Dependence of the volume per atom of InCuO2 (P6_3/mmc) on biaxial strain in the (11-20) plane

We determine the biaxial strain in the (11-20) plane at which the volume per atom of InCuO2 (P6_3/mmc) reaches 13.75 Å³, within 0.02 Å³, using PET-MAD-S 1.6 calculations in UPET. Calculations are available only at -1.6, -0.8, 0, +0.8 and +1.6 %.

The first run, at −0.8 %, gives 13.54 Å³. It is known that stretching a crystal usually gives it more volume. As the result was too low, the search moved to +0.8 % and obtained 13.75 Å³. The target of 13.75 Å³ is thus met within the tolerance, and the search stops here.